**A search among crystals of space group Cm for a chosen mean nearest-neighbour distance**

Which of 12 crystals of space group Cm has a mean nearest-neighbour distance of 1.91 Å, within 0.03 Å? The mean nearest-neighbour distance is calculated for one candidate at a time, with PET-OMat-S+D3(BJ) in UPET 0.3.1.

For every candidate, the mean atomic mass is known in advance:

| candidate | mean atomic mass (u) |
|---|---|
| GaIn5As6 | 91.1 |
| InAlN2 | 42.5 |
| Ga3InO6 | 42.0 |
| MoTeS | 85.2 |
| WMoO4 | 57.3 |
| MnCdTe2 | 105.6 |
| Al7InSb4As2P2 | 62.7 |
| AlGa4As4P | 63.7 |
| B2PN | 16.7 |
| Hf2SnSe3S3 | 89.9 |
| Ta2Br5Cl3 | 86.8 |
| NaLiAlCoO4 | 22.5 |

Among crystals of space group Cm, a higher mean atomic mass mostly goes with a larger mean nearest-neighbour distance. Earlier results show this. We use it to pick the next candidate. The first candidate is MnCdTe2. Its mean nearest-neighbour distance comes out at 2.73 Å. That is too high. So a crystal with a lower mean atomic mass comes next: Ga3InO6, whose mean atomic mass is 42.0 u. It gives 1.90 Å. This is within the tolerance. It is the crystal we were looking for.